Tuning the lattice parameter a of NiCu (P3m1) by pressure

This section finds the pressure at which the lattice parameter a of NiCu (P3m1) comes to 2.469 Å, within 0.002 Å, using calculations with PBEsol in GPAW. Calculations are available only at 0, 2, 4 and 8 GPa.

The search begins at 4 GPa, which gives 2.464 Å.

So far the value is too low. It is known that pressure usually shortens the lattice parameters, and this points to 2 GPa as the next setting. The calculation there gives 2.472 Å. Neither 2 GPa nor 4 GPa gives a result within the tolerance, even though they are neighbours and the target of 2.469 Å lies between their results. The closer one is 2 GPa, at 2.472 Å. A straight-line estimate puts the target at about 2.8 GPa.